Objective: a band gap of 0.33 eV ± 0.07 eV among 12 crystals of space group Pmm2. Method: optB88-vdW in VASP, one candidate per run. All structures were first relaxed with PBEsol and then used as input. Values of mean atomic mass, available for all candidates, are given in the following table.

```
candidate	mean atomic mass (u)
Al5InSb6	82
Al5InP6	36
Al5InAs6	58
CaTi2SnO6	35
BaCaTi2O6	37
ScInTe2H2	69
ZnCdHg2Te4	136
CdAg5Sn2	111
LiZr2BiSe6	87
GaIn3As4	89
W3MoO12	52
Au3Sb	178
```

For crystals of space group Pmm2, earlier results link a higher mean atomic mass to a mostly smaller band gap. The next candidate is chosen on that basis. Run 1: Al5InSb6, 1.00 eV. Too high. Moving to a higher mean atomic mass, CdAg5Sn2 (111 u) is calculated and yields 0.00 eV. Linear estimate from the last two points: mean atomic mass about 101 u. The closest remaining candidate is GaIn3As4, at 89 u, which yields 0.00 eV. Below target. The next candidate, LiZr2BiSe6, has a lower mean atomic mass of 87 u and returns 0.36 eV. The value agrees with 0.33 eV within tolerance, which identifies this crystal as the one being searched for.